The question is at which share of Ca replaced by Ge the volume per atom of CaSnO2 (P4mm) reaches 17.364 Å³, within 0.060 Å³. Calculations with PBEsol in the unnamed code answer it. Runs are available only at 0, 33.3, 66.7 and 100 %.

Starting at 0 %, the calculation gives 17.489 Å³. The starting setting was the most extreme one available. Its value exceeded the target. Settings on the far side do not exist, so the search moved the other way. With 66.7 %, the value is 16.431 Å³.

The target lies between the results at 0 % and 66.7 %. The next run is at 33.3 %, between them. It gives 17.350 Å³. The target of 17.364 Å³ is reached within the tolerance. The search ends here after three runs.